Searching among crystals that contain gallium for a target band gap

Here the search runs over 9 crystals that contain gallium, seeking a band gap of 0.6 eV within 0.1 eV. We compute one candidate at a time, with PBE+D3 in CP2K. Earlier calculations give the following values of volume per atom for the candidates.

```
candidate	structure	volume per atom (Å³)
Ga2InBiO6	R-3	12.409
Ga2AsP	P-4m2	21.975
GaIn4Sb3P2	Cm	30.475
GaIn5Bi5As	Pmm2	29.399
Ga4Sb3P	P-43m	27.255
AlGa3AsP3	Cm	21.256
Al5GaAs2N4	P31m	14.173
GaN	rock salt	9.660
Ga2In2AsP3	Pm	23.943
```

Among crystals that contain gallium, a larger volume per atom has mostly gone together with a smaller band gap in earlier results, and we use this to choose.

The search begins with Ga2InBiO6, which gives 1.7 eV. To bring the value down, we pick Ga4Sb3P, whose volume per atom of 27.255 Å³ is larger. This yields 0.0 eV. A straight line through the last two results puts the target at a volume per atom of about 22.015 Å³. Of the candidates left, Ga2AsP comes nearest (21.975 Å³), and it gives 0.8 eV. The linear estimate from the last two results places the target near a volume per atom of 23.295 Å³. The closest remaining candidate is Ga2In2AsP3, at 23.943 Å³, which yields 0.6 eV. The result for Ga2In2AsP3, 0.6 eV, lies within the tolerance, so we stop here.